Share of Li replaced by Na needed for a chosen electronic permittivity in LiF (rock salt)

The electronic permittivity of LiF (rock salt) should come to 2.08, give or take 0.01. We vary the share of Li replaced by Na and compute the electronic permittivity with LDA in VASP. All crystal structures had been relaxed with PBE before these calculations. The search is limited to 0, 25, 75 and 100 %. Runs at other settings are not possible.

We start at 75 %. The result is 1.93. That is too low. We need a second point to see the trend and choose 25 %. The result is 2.02. The last step went the right way but not far enough. The next run, at 0 %, gives 2.08. The value is close enough. The search ends after three runs.